# Finding the thickness of a film with (100) faces that gives TiNiGe2 (Pmn2_1) a chosen work function

The question here is at which thickness of a film with (100) faces the work function of TiNiGe2 (Pmn2_1) reaches 4.36 eV, within 0.01 eV. We answer it with PBEsol calculations in the unnamed plane-wave code. The available settings are limited to 3.9, 5.8, 7.7 and 9.7 Å.

The first calculation is done at 3.9 Å. It comes out at 4.54 eV. The first run already used a setting at one end of the range, and its result came out too high. That leaves only the settings on one side, so the next run uses 5.8 Å, which gives 4.52 eV. The step was in the right direction, so we keep going and run at 7.7 Å. The result is 4.36 eV. The result falls within the tolerance, so the search is finished after three runs.